Finding the share of Si replaced by As at which Ta3WSi2 (C2) reaches a set lattice parameter b

Aim of these runs: find the share of Si replaced by As at which the lattice parameter b of Ta3WSi2 (C2) comes to 6.083 Å within 0.001 Å. Method: PET-OMAD-S, program: UPET. My calculations are restricted to 0, 8.33, 12.5 and 25 %, so the answer has to come from those runs.

Run 1, at 0 %, gives 6.074 Å. Result of the first run too low, and that run used the extreme setting at its end of the range. So I can only move one way. 8.33 % gives 6.076 Å. The value moved toward the target without reaching it, so I continue to 12.5 % and get 6.077 Å. The step went the right way but fell short. At 25 %, further on, I get 6.083 Å. That is within the tolerance, so I stop here after four runs.